The question here is which of 10 crystals with the rock-salt structure that contain tellurium has a bulk modulus of 36.0 GPa, within 1.0 GPa. The bulk modulus is calculated with r2SCAN in VASP 6.6.1, for one candidate at a time.

For each of the candidates, the formation energy has been determined in previous calculations. The values are as follows.

| candidate | formation energy (eV/atom) |
|---|---|
| EuTe | -1.9851 |
| InTe | -0.3938 |
| PdTe | -0.2947 |
| BeTe | 0.1240 |
| YTe | -1.5335 |
| MgTe | -0.9830 |
| SrTe | -2.0418 |
| BaTe | -2.1212 |
| HgTe | -0.0496 |
| CdTe | -0.3942 |

Previous calculations on crystals with the rock-salt structure that contain tellurium indicate that the bulk modulus is mostly higher where the formation energy is higher. This relation, limited to crystals with the rock-salt structure that contain tellurium, is used to choose the next candidate.

1. We begin with SrTe, for which the calculation gives 34.9 GPa.
2. This is too low, so a crystal with a higher formation energy comes next: EuTe, whose formation energy is -1.9851 eV/atom. It gives 35.9 GPa.

The calculation for EuTe gives 35.9 GPa, which meets the target, so EuTe is the crystal sought.